**Looking among crystals that contain sodium for one with the wanted band gap**

The question here is which of 16 crystals that contain sodium has a band gap of 2.88 eV, within 0.20 eV. The band gap is calculated with PBE in CP2K, one candidate at a time. Here is the volume per atom of each candidate, as known from earlier calculations:

```
candidate       structure  volume per atom (Å³)
Na2PdI6            I4/mmm                 38.40
NaLiTaNbO6             C2                 13.40
NaLaZr2O6           Fm-3m                 14.19
NaBiSe2            P4/mmm                 26.84
Na2Al3AgO6           C2/m                 10.19
NaS           zinc blende                 32.83
NaS                 P-62m                 23.32
NaLaSn2O6            C2/m                 18.35
BaNaCuO2             C2/c                 18.59
NaLi2TiCuSe4        P-42m                 25.46
NaLaHf2O6           Fm-3m                 13.63
NaIrSi3              I4mm                 17.09
BaNaTiBiO6          F-43m                 14.01
NaLiB2O4              I-4                  8.20
Na3PSe2S2            Fmm2                 23.99
NaSnSb             P4/nmm                 34.36
```

In earlier results for crystals that contain sodium, the ones with a larger volume per atom were mostly the ones whose band gap was smaller, and that guided the order of the search. First came NaS (zinc blende). Its band gap came out at 0.00 eV. Since the result is below the target, I moved to a smaller volume per atom and took NaLaSn2O6 (18.35 Å³), which gave 2.23 eV. A linear estimate from the last two results points to a volume per atom of about 14.13 Å³. I took NaLaZr2O6, the nearest of those left with 14.19 Å³, and got 2.76 eV. That matches the target of 2.88 eV within the tolerance, so this is the crystal I was looking for. It took three runs to find it.